**Band gap of crystals that contain germanium: selection of a candidate**

Among 12 crystals that contain germanium, one with a band gap of 1.473 eV within 0.060 eV is sought. Each candidate is calculated separately using HSE06 in VASP. All structures used here had previously been relaxed with rVV10.

For all candidates the mean atomic mass is known in advance. The values are:

| candidate | mean atomic mass (u) |
|---|---|
| Ga2GeBi2Te7 (P-3m1) | 127 |
| Sc2GeSb2Te7 (P3m1) | 108 |
| GeSnS2 (Pmc2_1) | 64 |
| GeSnS2 (Pmn2_1) | 64 |
| Ge2Sb2Se5 (P-3m1) | 87 |
| ScGeSnSbSe2S3 (P3m1) | 68 |
| Si3Ge2SnC6 (P-62m) | 35 |
| GeTe (rock salt) | 100 |
| Sc2Ge2S5 (P-3m1) | 44 |
| Sc2Ge2Se2S3 (P3m1) | 54 |
| ScGeSnSbSe3S2 (P3m1) | 73 |
| ZnGe2SnO5 (P3m1) | 45 |

For crystals that contain germanium, earlier results indicate that the band gap is mostly smaller when the mean atomic mass is higher. This rule guided the next choice. ZnGe2SnO5 is calculated first. Its band gap is 0.000 eV. The result is too low, so a crystal with a lower mean atomic mass is chosen next: Si3Ge2SnC6, with 35 u. It gives 1.927 eV. From the last two results, a linear estimate gives roughly 37 u for the mean atomic mass. The candidate left that comes nearest is Sc2Ge2S5 (44 u). It gives 1.489 eV. The result matches the target of 1.473 eV, so this is the crystal sought. The search took three runs.